Mean nearest-neighbour distance of Ga2TeSe (R3m) as a function of biaxial strain in the (0001) plane

For Ga2TeSe (R3m), the biaxial strain in the (0001) plane is varied until the mean nearest-neighbour distance is within 0.0010 Å of 2.5072 Å. All runs use rev-vdW-DF2 in VASP. The permitted settings are -3.6, -2.4, -1.2 and 0 %. No other values can be requested.

The search starts at 0 %, which gives 2.5231 Å.
The current value is too high. Since stretching a crystal usually moves its atoms apart, the next setting is -1.2 %, which gives 2.5149 Å.
A linear estimate based on the last two runs gives -2.3 %. The closest available setting is -2.4 %. It yields 2.5070 Å.
That lies within the tolerance, so no further runs are made.